We want the electron affinity of LiPS3 (C2/m) to be 4.322 eV, within 0.008 eV, and vary the thickness of a film with (110) faces to get there. The calculations use vdW-DF2 in SIESTA 5.4.2. Before these calculations, the structures had been relaxed with PBE. The available settings are 5.6, 11.3, 16.9 and 22.5 Å. Runs at other values are not possible.

Starting at 22.5 Å, the value comes out as 4.479 eV.

Next run: 16.9 Å, which gives 4.439 eV. It was chosen because the first run used a setting at one end of the range and gave too high a value, so all remaining candidates lie on one side.

The direction was right but the step too small. A run at 11.3 Å gives 4.337 eV.

Not far enough yet. The next setting, 5.6 Å, lies further in the same direction and gives 4.317 eV.

With this, the target 4.322 eV is met within the tolerance. The search is complete.